Which of 9 crystals of space group R3m that contain tellurium has a mean nearest-neighbour distance of 2.683 Å, to within 0.010 Å? Calculations with r2SCAN+D3(BJ) in VASP, one candidate at a time, answer this.

The following table lists the candidates together with their mean atomic mass, known beforehand.

```
candidate,mean atomic mass (u)
GaInTe2,109.9
Bi4Te3Se3,145.6
GaBiTeSe2,112.8
InTe,121.2
InBiSb2Te6,133.3
Bi4Te3S3,131.5
WTeS,114.5
Bi3SbTe6,151.4
Bi4Te3O3,126.7
```

Among crystals of space group R3m that contain tellurium, a higher mean atomic mass has mostly gone with a larger mean nearest-neighbour distance in earlier results. We use this to choose the next candidate.

1. Starting with WTeS, the result is 2.522 Å.
2. The result is too low. Choosing a higher mean atomic mass, we take Bi4Te3O3, whose mean atomic mass is 126.7 u, and get 2.688 Å.

This is the crystal in question, found after two runs.